## Adjusting the mean nearest-neighbour distance of La2TiFeS6 (Fm-3m) by pressure

At which pressure does La2TiFeS6 (Fm-3m) attain a mean nearest-neighbour distance of 2.3979 Å, within a tolerance of 0.0020 Å? Calculations with PET-OMAD-S in UPET 0.3.1 are used to answer this. Runs can be carried out at 0, 1.5, 3, 4.5 and 6 GPa only.

An initial calculation at 0 GPa yields 2.4213 Å. With the value too high, the relation that pressure usually brings the atoms closer together determines the side on which to continue. The run at 3 GPa returns 2.3971 Å. The deviation from 2.3979 Å is within the tolerance. The search is therefore complete after two runs. By interpolation between the runs, exactly 2.3979 Å corresponds to a setting of approximately 2.90 GPa.